Screening of crystals of 5 elements for a given band gap

The question is which of 9 crystals of 5 elements has a band gap of 4.7 eV, within 0.2 eV. The band gap is calculated for one candidate at a time with HSE06 in VASP. Prior to these calculations, the structures had been relaxed with PBE. The table below gives the known mean atomic mass of every candidate.

| candidate | structure | mean atomic mass (u) |
|---|---|---|
| ZrTiSnPbO6 | Pmm2 | 56.10 |
| Ba4ZrHfSn2O12 | I4/mmm | 62.42 |
| AlGaInSb2As | Cm | 88.33 |
| BaCaZrTiO6 | F-43m | 41.25 |
| Cd3Hg3Te2SeS3 | P31m | 114.11 |
| YSc2AlIn2N6 | Cm | 43.29 |
| Cs2LaYZn2Te6 | C2/m | 115.83 |
| ZrSi2GeN4O2 | P1 | 30.80 |
| LiLaHf3PbO9 | P3m1 | 68.83 |

Earlier results for crystals of 5 elements show that those with a higher mean atomic mass mostly have a smaller band gap. This guides the choice of candidates.

1. The first crystal taken up is ZrTiSnPbO6, and its band gap is found to be 2.5 eV.
2. Since the value falls short of the target, the next candidate should have a lower mean atomic mass. The calculation for BaCaZrTiO6, whose mean atomic mass is 41.25 u, gives 3.9 eV.
3. A linear estimate through the last two points indicates a mean atomic mass of about 32.76 u for the target. The remaining candidate nearest to this is ZrSi2GeN4O2, at 30.80 u, which gives 4.7 eV.

With this result inside the tolerance, the search identifies this crystal as the one sought.